# Ba2N (R-3m): pressure for a specified volume per atom

For Ba2N (R-3m), the pressure giving a volume per atom of 34.20 Å³, within 0.20 Å³, is located through PBE calculations in GPAW. The answer must come from runs at 0, 0.5, 1 and 2 GPa, since these are the only settings that can be computed.

Starting at 0 GPa gives 35.93 Å³. The current value is too high, and pressure lowers the volume per atom. The search therefore moves to 0.5 GPa. The result there is 35.03 Å³. From a straight line through the last two points, the target lies near 0.96 GPa. At 1 GPa, the nearest setting, the result is 34.23 Å³. That meets the target within the tolerance. The search stops here after three runs.